This search looks for a crystal with a band gap of 1.6 eV, within 0.2 eV, among 10 crystals that contain silicon. Each candidate in turn gets a PBE calculation in CP2K. Before these calculations, we relax all crystal structures with r2SCAN.

The table below lists the known mean atomic mass for every candidate.

\begin{tabular}{lr}
\hline
candidate & mean atomic mass (u) \\
\hline
Ti2VWSi8 (C222) & 46 \\
ZrSi3O8 (Fmm2) & 25 \\
ZrSiGeSnO8 (Pmmm) & 37 \\
WSi2GeO8 (P3m1) & 37 \\
HfTiSi2O8 (Pmmm) & 34 \\
Mg2SiSnN4 (C2) & 31 \\
Ti2NbMoSi4 (Pmm2) & 50 \\
Mg2SiGeO6 (R3) & 25 \\
ZrHfSiGe (Pmm2) & 93 \\
Pd2Pt2Si3Ge (Pm) & 95 \\
\hline
\end{tabular}

The choice follows a trend in earlier results for crystals that contain silicon: where the mean atomic mass is higher, the band gap is mostly smaller. First, we calculate Mg2SiSnN4 and obtain 2.4 eV. The result lies above the target. We move to a higher mean atomic mass and take Ti2VWSi8 (46 u), which yields 0.0 eV. Too low, so we turn to ZrSiGeSnO8, whose mean atomic mass of 37 u is lower. It gives 1.1 eV. We next calculate HfTiSi2O8, whose mean atomic mass of 34 u lies nearest to the estimate of about 33 u from a straight line through the last two results. It gives 1.5 eV. The search therefore ends with this crystal as the one sought.